### Finding the biaxial strain in the (001) plane that gives Sn (I4_1/amd) a desired density

Using VASP 6.6.1 with PBEsol, we looked for the biaxial strain in the (001) plane at which Sn (I4_1/amd) attains a density of 7.25 g/cm³, accepting results within 0.02 g/cm³. Runs are available at -1, 0, +1 and +2 % and at no other settings.

The first run, at -1 %, gives 7.44 g/cm³. The value so far is too high. Since stretching a crystal usually lowers its density, the next run moved to 0 %, which gave 7.34 g/cm³. Following a straight line through the two most recent runs, we expect the target around +0.9 %. At +1 %, the nearest available setting, we obtain 7.24 g/cm³. This meets the target of 7.25 g/cm³ within the tolerance, which concludes the search.